## Finding the biaxial strain in the (001) plane that gives Hf2Ti5N7 (Immm) a wanted mean nearest-neighbour distance

At which biaxial strain in the (001) plane does Hf2Ti5N7 (Immm) have a mean nearest-neighbour distance of 2.0962 Å, within 0.0020 Å? To find out, we run PBEsol calculations in VASP 6.6.1 at several settings. Calculations are available only at -3.6, -2.4, -1.2 and 0 %, so the answer has to be chosen from among these settings.

At 0 %, the first run gives a value of 2.1219 Å.

The result up to now is too high. It is known that stretching a crystal usually moves its atoms apart, so the setting should be changed in that sense, and we therefore try −1.2 %, obtaining 2.1094 Å.

Taking the last two runs as points on a straight line puts the target at roughly −2.5 %. Running at −2.4 %, as near to that as the settings allow, gives 2.0974 Å.

That is close enough to the target, and the search is complete after three runs.